We want to find the share of Pb replaced by Ge at which PbSe (rock salt) has a shear modulus of 33 GPa, give or take 1 GPa. To get there, we run PBEsol in VASP 6.6.1. We can only run it at 0, 25, 50, 75 and 100 %, so those are the settings to pick from.

We start at 0 % and get 30 GPa. Too low on the first try, and that was at the end of the range, so there is nothing further in that direction. We go to 50 %, which comes out at 36 GPa. A straight line through the last two runs hits the target at about 25 %. The nearest setting we can use is 25 %, which gives 33 GPa. So we're within the tolerance, and that ends the search.